The task is to tune the pressure for GaCuSe2 (I-42d) until its mean nearest-neighbour distance is 2.400 Å, give or take 0.002 Å. Each run is a PBEsol+U calculation in VASP. Runs are possible only at 0, 1, 2, 3 and 4 GPa.

The search begins at 4 GPa, where the value is 2.356 Å. So far the value is too low. Physics helps here: pressure usually brings the atoms closer together. The next run therefore uses 2 GPa and gives 2.377 Å. From the last two runs, a linear estimate gives about -0.2 GPa. The closest setting we can use is 0 GPa. This gives 2.401 Å. This meets the target of 2.400 Å. The search took three runs.

The table sums up the runs. The rows follow the order of calculation.

```
pressure (GPa)  mean nearest-neighbour distance (Å)
4                                             2.356
2                                             2.377
0                                             2.401
```